This page records a search for the share of C replaced by B that gives Si2C3 (I-4m2) a lattice parameter c of 22.091 Å, within 0.100 Å. All runs were made with PBE in VASP. Runs may be carried out at 0, 3.33, 8.33 and 16.67 %, and at no other settings.

A starting run at 8.33 % yields 21.847 Å.

This is too low, and with one run it is not yet known which way to go. A second run is made at 0 %, giving 21.438 Å.

A straight line through the last two runs reaches the target at about 13.3 %. The nearest available setting, 16.67 %, gives 22.477 Å.

Since no setting lies between 8.33 % and 16.67 %, and neither of their results is within the tolerance of the target, the search stops here. The target of 22.091 Å is bracketed by the two results. The closest result is 21.847 Å, at 8.33 %, and a straight-line estimate gives about 11.6 % for 22.091 Å.

For reference, all runs are collected below in the order in which they were made.

| share replaced (%) | c (Å) |
|---|---|
| 8.33 | 21.847 |
| 0 | 21.438 |
| 16.67 | 22.477 |